**Searching crystals that contain arsenic for a target density**

The aim is to find, among 12 crystals that contain arsenic, a crystal whose density is 8.82 g/cm³ within 0.10 g/cm³. We use r2SCAN in VASP 6.6.1 and calculate one candidate at a time.

For guidance, the table below gives the known mean atomic mass of each candidate.

```
candidate              mean atomic mass (u)
Ga6AsPN4 (P3m1)                        48.4
SrSn2As2 (R-3m)                        95.0
CdHgAs2P2 (C2)                         87.5
LiMgAs (half-Heusler)                  35.4
BaAsF (Cmcm)                           77.1
Ce2GaSb4As (I4mm)                     114.0
Ba2Pd4Bi3As (I4mm)                    140.2
AlIn3As4 (Pm)                          83.9
BaAs2 (P6/mmm)                         95.7
Ga4AsPN2 (I-42m)                       51.6
AlGaAsN (Cm)                           46.4
AgAsSe2 (R-3m)                         85.2
```

In earlier results for crystals that contain arsenic, a higher mean atomic mass usually came with a higher density. The search makes use of this.

The first candidate is AgAsSe2, and its density comes out as 6.61 g/cm³.

Since the value is too low, we move to Ba2Pd4Bi3As, which has a higher mean atomic mass (140.2 u). The result is 8.77 g/cm³.

This is the crystal we were after, which ends the search after two runs.